The band gap of crystals that contain zinc and the search for a target value

Among 10 crystals that contain zinc, we look for one whose band gap comes to 1.470 eV, with a tolerance of 0.100 eV. We compute the band gap candidate by candidate, using PBE+U in VASP. For the geometry, we rely on a prior relaxation with PBE. We already know the mean atomic mass of all candidates, as the following table shows.

```
candidate,mean atomic mass (u)
ZnCd3O4 (P-43m),58.33
ZnAl2PbO6 (P-6m2),42.25
MgZnO2 (Cmmm),30.42
Zn2GeSnO6 (R3),41.81
Zn6Hg2SeS7 (P3m1),68.55
ZnWO3 (C2/m),59.44
Mg3Zn2O5 (R-3m),28.37
MgTi2ZnO6 (R3),28.14
Mn3ZnF8 (P2/m),31.85
ZnGeAs2 (Pna2_1),71.96
```

To choose the next candidate, I rely on earlier results for crystals that contain zinc: those with a higher mean atomic mass mostly have a smaller band gap.

We begin the search with Mg3Zn2O5. Its band gap comes out as 2.849 eV. Because the result is too high, we move to a higher mean atomic mass and choose ZnAl2PbO6 (42.25 u). Its result is 0.000 eV. The last two results suggest, by a straight line, a mean atomic mass of about 35.09 u for the target. Among the candidates left, Mn3ZnF8 (31.85 u) is nearest, and its result is 2.599 eV. With the result above the target, we turn to a higher mean atomic mass. The candidate Zn2GeSnO6 has a mean atomic mass of 41.81 u and gives 1.476 eV. This ends the search: Zn2GeSnO6 gives 1.476 eV, close enough to the target, after four runs.